A target band gap among crystals that contain lutetium

Which of 8 crystals that contain lutetium has a band gap of 3.724 eV, within 0.100 eV? We calculate the band gap for one candidate at a time with TASK in VASP. The structures used here come from a prior relaxation with r2SCAN. For guidance, the table below gives the known mean atomic mass of every candidate.

```
candidate,structure,mean atomic mass (u)
Na2LiLu3Rh3Sb3,Imm2,104
NaLuRhSb,F-43m,106
LuYV2O8,I-4,41
NaLi2Lu3Rh3Sb3,Imm2,103
LuScC3N6,Cm,31
LiLuRhSb,F-43m,102
LuPO4,I4_1/amd,45
LuTa3O9,Pnma,66
```

Looking at earlier results for crystals that contain lutetium, a higher mean atomic mass usually comes with a smaller band gap. The search makes use of this.

Our first calculation, for LiLuRhSb, yields 0.859 eV. With the result below the target, we try LuPO4, whose mean atomic mass of 45 u is lower. Its result is 8.417 eV. With the result above the target, we try LuTa3O9, whose mean atomic mass of 66 u is higher. Its result is 3.744 eV. This is the crystal we were looking for, so the search stops here.